## Which biaxial strain in the (100) plane gives Al2Ga2SbAsP2 (Cm) the minimum direct gap I want

Goal: a minimum direct gap of 1.34 eV for Al2Ga2SbAsP2 (Cm), within 0.01 eV, by adjusting the biaxial strain in the (100) plane. Calculations: HSE06@PBE, GPAW. Before these calculations, the structures had been relaxed with PBEsol. I have -1.5, -1, -0.5 and 0 % to choose from when setting up runs, and nothing in between.

At 0 % the result is 1.24 eV. Since the starting setting was already an extreme one and the result was too low, I could only move in one direction. The next run, with -1 %, gives 1.31 eV.

The linear estimate from the last two points is about -1.43 %. I ran the closest available setting, -1.5 %, and got 1.34 eV. That is close enough to 1.34 eV, so I ended the search here.